# Setting strain along [010] under uniaxial stress for a target volume per atom in SiC (Imm2)

The question is at which strain along [010] under uniaxial stress the volume per atom of SiC (Imm2) reaches 11.29 Å³, within 0.01 Å³. Calculations with PBEsol in Quantum ESPRESSO answer it. Runs are available only at the following settings: -1.5, -0.75, 0, +0.75 and +1.5 %.

The first run, at 0 %, gives 11.25 Å³.

It is known that stretching a crystal usually gives it more volume. The value reached so far is too low. The next run therefore uses +1.5 %. Its result is 11.34 Å³.

By a linear estimate, the target lies near +0.67 %. The next run uses +0.75 %, which is nearest. It gives 11.29 Å³.

The tolerance is met. The search is complete after three runs.

Table of runs, in order of calculation:

| strain (%) | volume per atom (Å³) |
|---|---|
| 0 | 11.25 |
| 1.5 | 11.34 |
| 0.75 | 11.29 |